Calculations in UPET with PET-OMAD-S are used here. They should find the biaxial strain in the (0001) plane at which RuMo (WC type) reaches a mean nearest-neighbour distance of 2.6939 Å, within 0.0007 Å. For this search, the available settings are -1.2, 0, +1.2 and +2.4 %. Values in between cannot be calculated.

Run one is at 0 %. It yields 2.7034 Å. Too high, then. With one run, the direction is not yet clear. We try -1.2 % next and get 2.7085 Å. Draw a straight line through the last two results. It hits the target at about +2.2 %. We run the nearest setting, +2.4 %, and get 2.6941 Å. It meets the tolerance. In total the search took three runs.

For reference, every run is listed below in sequence.

| strain (%) | mean nearest-neighbour distance (Å) |
|---|---|
| 0 | 2.7034 |
| -1.2 | 2.7085 |
| 2.4 | 2.6941 |